# A survey of point defects in crystals that contain tantalum for a prescribed defect formation energy

Among 13 point defects in crystals that contain tantalum, a crystal is sought with a defect formation energy of 2.20 eV, within a tolerance of 0.20 eV. The defect formation energy of each candidate is calculated in turn with r2SCAN, using VASP. For each candidate, the maximum shift of a host atom has been determined in earlier calculations. These values are collected below.

| candidate | crystal structure | defect | max. shift of a host atom (Å) |
|---|---|---|---|
| HfTa2C3 | I4/mmm | Ta-on-Hf antisite, cell of 30 atoms | 0.029 |
| Ta3Nb2CN4 | P3m1 | N-on-C antisite, cell of 40 atoms | 0.013 |
| TaNbW2 | Pmmm | Nb vacancy, cell of 31 atoms | 0.102 |
| HfTa2NbC4 | Cmmm | Ta-on-Nb antisite, cell of 32 atoms | 0.018 |
| TaIr3 | Cu3Au type | Ir vacancy, cell of 31 atoms | 0.069 |
| ZrTa4C5 | R-3m | Zr vacancy, cell of 39 atoms | 0.088 |
| TaWMo2Si8 | Pmmm | Ta-on-Si antisite (next to 4 Mo, 5 Si and 1 Ta), cell of 24 atoms | 0.050 |
| Na2TaNbO6 | C2 | Na vacancy (site 2 of 2), cell of 29 atoms | 0.436 |
| Ta2W | P4/mmm | Ta vacancy (next to 8 W), cell of 23 atoms | 0.041 |
| TaNbMo2C2 | P3m1 | B interstitial, cell of 25 atoms | 0.106 |
| TiTaWN3 | P3m1 | W-on-Ti antisite, cell of 24 atoms | 0.033 |
| TaSi4C5 | P3m1 | C-on-Si antisite (site 3 of 4), cell of 40 atoms | 0.221 |
| Cs2TaBr6 | Fm-3m | Cs vacancy, cell of 35 atoms | 0.042 |

In earlier results for point defects in crystals that contain tantalum, the maximum shift of a host atom and the defect formation energy mostly rise together, those with a larger maximum shift of a host atom having a higher defect formation energy. This serves as a guide to the choice.

1. The first candidate is the Ta-on-Nb antisite in HfTa2NbC4, for which the defect formation energy comes out as -0.11 eV.
2. The result lies below the target. A candidate with a larger maximum shift of a host atom is therefore selected, namely the Nb vacancy in TaNbW2, at 0.102 Å, and its calculation yields 3.79 eV.
3. A linear estimate from the last two results suggests a maximum shift of a host atom of roughly 0.068 Å. Among the candidates left, the Ir vacancy in TaIr3 (0.069 Å) is nearest, and its calculation yields 3.45 eV.
4. Being too high, this value points to a crystal with a smaller maximum shift of a host atom. The Ta-on-Hf antisite in HfTa2C3, with 0.029 Å, is calculated next and gives 0.87 eV.
5. The last two results, joined by a straight line, point to a maximum shift of a host atom of about 0.050 Å. This is best matched among the remaining candidates by the Ta-on-Si antisite in TaWMo2Si8 (0.050 Å), for which the value is 2.29 eV.

This crystal thus satisfies the criterion, and the search ends here.